**Matching a wanted elastic constant C11 among crystals that contain chlorine**

The question is which of 11 crystals that contain chlorine reaches an elastic constant C11 of 75.0 GPa, within 2.0 GPa. We answer it by calculating one candidate after the other with PBE+D3(BJ) in the unnamed plane-wave code. Earlier calculations give the following values of volume per atom for the candidates.

| candidate | volume per atom (Å³) |
|---|---|
| CuCl2 (P4/mmm) | 25.129 |
| Mg2BrCl3 (P3m1) | 23.239 |
| Cd2BrCl3 (P3m1) | 26.026 |
| Zn2BrCl3 (P3m1) | 22.274 |
| MgCl2 (R-3m) | 22.247 |
| Cd2BiCl (R3m) | 34.238 |
| TiAsCl (P3m1) | 20.461 |
| ZnCd3Br2Cl6 (P3m1) | 25.087 |
| MgCl2 (CdI2 type) | 22.193 |
| Cd2PCl (R3m) | 27.576 |
| ZnCl2 (R-3m) | 21.382 |

A useful guide comes from earlier results for crystals that contain chlorine. Those with a larger volume per atom mostly have a lower elastic constant C11, so we pick candidates with this in mind.

Our first candidate, Cd2BrCl3, has an elastic constant C11 of 52.7 GPa. The result is below the target. We therefore try Zn2BrCl3, with a smaller volume per atom of 22.274 Å³, and obtain 71.2 GPa. A linear estimate from the last two results points to a volume per atom of about 21.503 Å³. Of those left, ZnCl2 is nearest at 21.382 Å³. It gives 75.0 GPa. The search is finished, since this crystal comes close enough to 75.0 GPa. It took three runs.